We calculate the elastic constant C11 of 12 crystals that contain iodine one after another, with PET-OMat-S in UPET 0.3.1, until one lands within 4 GPa of 124 GPa. From earlier calculations, the candidates have the following formation energies:

| candidate | structure | formation energy (eV/atom) |
|---|---|---|
| Li2IBr | P4/mmm | -1.45 |
| CsSrI3 | cubic perovskite | -1.77 |
| MnZnPI | P3m1 | -0.09 |
| Ni8PI | P-4 | 0.09 |
| Mg2AsI | R3m | -0.65 |
| CsBaI3 | cubic perovskite | -1.77 |
| CuAuI2 | P3m1 | -0.13 |
| Cs2GePbI6 | P4/mmm | -1.03 |
| Ni2AsI | P-6m2 | -0.02 |
| Cs2MnCoI6 | P-3m1 | -0.90 |
| MnCdPI | P3m1 | -0.08 |
| SrZrPI | R3m | -1.07 |

The choice follows a trend seen in earlier results for crystals that contain iodine. Those with a higher formation energy mostly have a higher elastic constant C11.

The first candidate is MnCdPI, with an elastic constant C11 of 55 GPa.

The value is too low. Next comes Ni8PI, with a higher formation energy of 0.09 eV/atom, and it gives 185 GPa.

From a straight line through the last two points, the target falls at a formation energy of about 0.01 eV/atom. We take Ni2AsI (-0.02 eV/atom), the nearest one left, and get 126 GPa.

The value falls within the tolerance, which makes this the crystal the search looks for.